### Finding the strain along [0001] under uniaxial stress at which AlN (wurtzite) has the volume per atom we want

Take AlN (wurtzite). We change its strain along [0001] under uniaxial stress until the volume per atom is 10.673 Å³, within 0.010 Å³. The calculations are PBE, done in Quantum ESPRESSO 7.5. Nothing between the listed points is computed. The available settings are -1.6, -0.8, 0, +0.8 and +1.6 %.

The first run is at -0.8 %. It gives 10.620 Å³.

Right now we are too low. From physics, stretching a crystal usually gives it more volume. So the next run should use 0 %. That run gives 10.671 Å³. The target of 10.673 Å³ is met. The setting is 0 %, with 10.671 Å³.